### Search among crystals of four elements for a target formation energy

Using PBE in VASP 6.6.1, we calculate the formation energy of 11 crystals of four elements one by one until one reaches -0.6485 eV/atom within 0.0500 eV/atom.

For each candidate, the mean nearest-neighbour distance from earlier calculations is listed below.

```
candidate    structure  mean nearest-neighbour distance (Å)
TaVWC2             R3m                                2.123
MnRhBiAs          P3m1                                2.610
Hf2Ti3Mo3N8         Pm                                2.113
Cd4SnTeSe4         R3m                                2.903
Na2LiCo3O6        C2/m                                2.014
Hf4ZnPbC2        P-6m2                                2.474
Si5GeP7N            Pm                                2.120
In4SbAs2P           Cm                                2.653
TiSiPb2O6       P4/mmm                                2.037
AlB4PN4            R3m                                1.634
Al2GaB3P6           Cm                                2.087
```

For crystals of four elements, earlier results link a larger mean nearest-neighbour distance mostly to a higher formation energy. The next candidate is chosen accordingly. We start with Na2LiCo3O6. Its formation energy comes out as -1.3710 eV/atom. This is too low, so next is a crystal with a larger mean nearest-neighbour distance: MnRhBiAs, with 2.610 Å. It gives -0.0877 eV/atom. A straight line through the last two results puts the target at a mean nearest-neighbour distance of about 2.350 Å. Of the remaining candidates, Hf4ZnPbC2 comes nearest (2.474 Å) and gives -0.6318 eV/atom. This crystal is therefore the one looked for. Search complete after three runs.